Calculations with LDA in GPAW 26.7.0 are carried out at several settings of thickness of a film with (110) faces in order to determine where the ionisation energy of InAs (zinc blende) reaches 5.063 eV, within 0.002 eV. Prior to these calculations, all structures were relaxed with PBE. Runs can be carried out at 6.6, 8.8, 10.9 and 13.1 Å only.

At 13.1 Å, the starting point, the calculation returns 5.057 eV.

With the first run placed at the limit of the range and its value below the target, the choice of direction is fixed. The workflow proceeds to 10.9 Å, for which the result is 5.063 eV.

This value agrees with the target of 5.063 eV within the tolerance, so no further run is required.